### Selecting a crystal with a target maximum zone-centre phonon frequency without LO shift from crystals that contain nitrogen

To identify a crystal with a maximum zone-centre phonon frequency without LO shift of 496.74 cm⁻¹ (tolerance 20.00 cm⁻¹) among 16 crystals that contain nitrogen, PBE calculations were run in Quantum ESPRESSO 7.5 for one candidate at a time. The following table gives the mean atomic mass of each candidate, which was available beforehand.

| candidate | mean atomic mass (u) |
|---|---|
| YSc2InN4 (I4/mmm) | 43.7 |
| Al4P3N (Amm2) | 26.9 |
| InB2PN2 (P3m1) | 32.6 |
| Sc5AlN6 (C2/m) | 28.0 |
| Be2InN2Cl (P-6m2) | 32.7 |
| Zr2HfN3 (P-3m1) | 67.2 |
| Al2GaB2N5 (R3m) | 21.5 |
| Al5GaN6 (P31m) | 24.1 |
| ScAl5N6 (R32) | 22.0 |
| Y2GaInN4 (P-42m) | 52.3 |
| AlBN2 (P-4m2) | 16.5 |
| ScNbN2O (Cmmm) | 36.4 |
| YSc2N3 (P-3m1) | 36.8 |
| Sc3InN4 (Pm-3m) | 38.2 |
| GeSnN2 (R3m) | 54.8 |
| Nb4CS2N (P-3m1) | 57.7 |

Candidates were selected using the trend found earlier for crystals that contain nitrogen: a higher mean atomic mass mostly came with a lower maximum zone-centre phonon frequency without LO shift.

Starting with YSc2N3, we obtained 605.14 cm⁻¹. The result was too high, so a crystal with a higher mean atomic mass was chosen next: YSc2InN4, with a mean atomic mass of 43.7 u. It gave 525.08 cm⁻¹. The value was above the target. A crystal with a higher mean atomic mass, Y2GaInN4 at 52.3 u, was calculated next and yielded 587.74 cm⁻¹. The rule of thumb failed for Y2GaInN4, whose result lay further from the target. The mean atomic mass alone was therefore not decisive, and the search went on. The next candidate, Nb4CS2N, was chosen for its higher mean atomic mass of 57.7 u, because the previous value was too high. It gave 636.00 cm⁻¹. For Nb4CS2N, the value moved away from the target in spite of the rule of thumb. Other factors besides the mean atomic mass evidently played a role, and further candidates were calculated. As the last result was too high, the search moved to a higher mean atomic mass and took Zr2HfN3 (67.2 u), giving 509.34 cm⁻¹. With this result, the crystal that was looked for had been found.